Suppose we need the maximum atomic spin moment of MnSbS3 (R-3) to be 2.98 μB, to within 0.01 μB. At which biaxial strain in the (0001) plane does that happen? Calculations with r2SCAN+rVV10 in the unnamed plane-wave code can tell us. As a preparation step, all crystal structures were relaxed with rVV10. In this tutorial, the only settings we can run are -2.4, -1.6, -0.8 and 0 %.

To begin, a run at -1.6 % yields 2.94 μB. Since the result is too low and a single run cannot show the direction, we try -2.4 % next, which gives 2.90 μB. Using a straight line through the two latest results, the estimate is about -0.80 %. The closest setting we can use is -0.8 %, and it yields 2.98 μB. Here the result matches the target of 2.98 μB within the tolerance, and the search ends.

All of the runs discussed so far are collected in the following table, from first to last.

```
strain (%)  max. spin moment of an atom (μB)
-1.6                                    2.94
-2.4                                    2.90
-0.8                                    2.98
```